The target is a lattice parameter c of 10.998 Å for TaCrMo2N4 (P3m1), within 0.003 Å. The corresponding pressure is located by a sequence of MACE-MPA-0 calculations in MACE. Within the present scheme, calculations are possible exclusively at 0, 3, 6 and 9 GPa.

A first calculation at 0 GPa gives 11.052 Å. The current value is too high. It is known that pressure usually shortens the lattice parameters. The search therefore moves to 3 GPa, which yields 11.032 Å. A straight line through the last two runs reaches the target at about 8.1 GPa. The nearest available setting, 9 GPa, gives 10.996 Å. This value meets the target of 10.998 Å within the tolerance, and no further run is needed.